Let's find the biaxial strain in the (110) plane at which the strain normal to the plane of PdSe2 (Pa-3) hits -1.7 %, within 0.2 %. We use VASP with r2SCAN for each run. The list of possible settings is short: -1.5, -0.75, +0.75 and +1.5 %. Nothing outside that list can be run.

We begin at -1.5 %, which gives 2.1 %. The value so far is too high. We know that a crystal that is stretched in a plane usually gets thinner across it, so the next setting should be on the side this points to. That is +0.75 %, and it gives -0.9 %. The linear estimate from the last two runs is about +1.35 %. We take +1.5 %, the nearest setting we have, which gives -1.8 %. This result is close enough to the target of -1.7 %, which ends the search.